The goal is the shear strain between [110] and [001] at which BAs (zinc blende) has a minimum direct gap of 3.817 eV, to within 0.020 eV. Each run uses G0W0@PBE in VASP 6.6.1. Before these calculations, each structure was relaxed with PBEsol. The choice of setting is limited to 0, +1.12, +2.25 and +3.38 %.

The first run, at 0 %, gives 4.106 eV. The result is too high, and the first run sat at the edge of the range. So only one direction is left. Running +2.25 % gives 3.811 eV. Close enough to the target of 3.817 eV. The search ends after two runs.